**Films with (10-10) faces screened by net spin moment per atom**

The target was a net spin moment per atom of 1.674 μB, within 0.050 μB, among 13 films with (10-10) faces. Each candidate was calculated separately with PBEsol in GPAW. The crystal structures had been relaxed beforehand with PBE.

The density of states near the Fermi level of each candidate was known from earlier calculations and is listed in the table below.

| candidate | crystal structure | film | DOS within 0.2 eV of the Fermi level (states/eV per atom) |
|---|---|---|---|
| NbMnAs2(10-10) | – | 9 Å, As at the surface | 0.8 |
| Co(10-10) | hcp | 13.0 Å | 0.9 |
| Nb3Mn3As4P2(10-10) | – | 9 Å, P at the surface | 0.8 |
| Nb3Mn3Bi2As4(10-10) | – | 9 Å, Bi at the surface | 0.8 |
| Ta4V2C3(10-10) | – | 8 Å, V at the surface | 0.7 |
| MnSb(10-10) | NiAs type | 10.6 Å | 0.6 |
| Co4Rh(10-10) | – | 11 Å, Rh at the surface | 1.0 |
| Nb3Mn3Sn2As4(10-10) | – | 9 Å, Sn at the surface | 0.9 |
| Mn3Bi2As(10-10) | – | 11 Å, As at the surface | 0.5 |
| Mn3Bi2P(10-10) | – | 11 Å, P at the surface | 0.5 |
| AlCo(10-10) | R-3m | 5.5 Å | 0.9 |
| CoCu(10-10) | NiAs type | 6.5 Å | 1.1 |
| MnBi(10-10) | – | 11 Å, Bi at the surface | 0.5 |

For films with (10-10) faces, earlier results showed that the net spin moment per atom was mostly smaller where the density of states near the Fermi level was higher. The search made use of this.

The first candidate was Ta4V2C3(10-10), with a net spin moment per atom of 0.333 μB.

This was too low, so a crystal with a lower density of states near the Fermi level came next: Mn3Bi2As(10-10), with 0.5 states/eV per atom. It gave 1.798 μB.

Since the value was above the target, the search moved to a higher density of states near the Fermi level with MnSb(10-10), at 0.6 states/eV per atom, which gave 1.673 μB.

This was the crystal that had been looked for, and the search ended.